## Change in volume per atom of KLaZr2O6 (Pmm2) as a function of pressure

This search uses PBEsol in GPAW 26.7.0 to find out at which pressure the change in volume per atom of KLaZr2O6 (Pmm2) comes to −3.87 %, within 0.20 %. The available settings are limited to 2, 4, 6 and 8 GPa.

First up is 4 GPa, giving −2.61 %.

This is too high, and the right direction is not yet known. At 6 GPa, the second run gives −3.78 %.

That is within tolerance of the target, so the search stops here after two runs.